For NbW (Cmmm), I searched for the strain along [010] under uniaxial stress that sets its density to 13.464 g/cm³, within 0.005 g/cm³, using PET-OMat-S in UPET 0.3.1. I could only run the calculations at -1.5, -0.75, 0, +0.75 and +1.5 %, so the answer has to come from those settings.

I began with 0 %, which gives 13.450 g/cm³. So far the value was too low. It is well established that stretching a crystal usually lowers its density, so the next setting to try was -1.5 %, and it gave 13.495 g/cm³.

Drawing a straight line through the last two results, I expect the target near -0.47 %. I ran the closest available setting, -0.75 %, and got 13.473 g/cm³. The search finishes without a match. The target of 13.464 g/cm³ falls between the results for the neighbouring settings -0.75 % and 0 %, yet both miss it by more than the tolerance. I would pick -0.75 %, at 13.473 g/cm³, as the closest, and a straight line between the two results crosses the target at roughly -0.46 %.